For ZnS (P6_3mc), what biaxial strain in the (0001) plane gives a volume per atom of 19.02 Å³ within 0.04 Å³? Calculations with PBEsol, done in GPAW 26.7.0, will tell us. The available settings are -1.6, -0.8, 0, +0.8 and +1.6 %. Any answer therefore has to be one of these values.

Our first calculation is at 0 %. The result is 19.20 Å³. The result so far is too high. Since stretching a crystal usually gives it more volume, the next setting should lie on the side that corrects this, so we ran −0.8 %, which gave 18.99 Å³.

This result meets the target within the tolerance, so we stopped the search at this point. To reach 19.02 Å³ exactly, one would need about −0.686 %, as interpolation between the runs shows.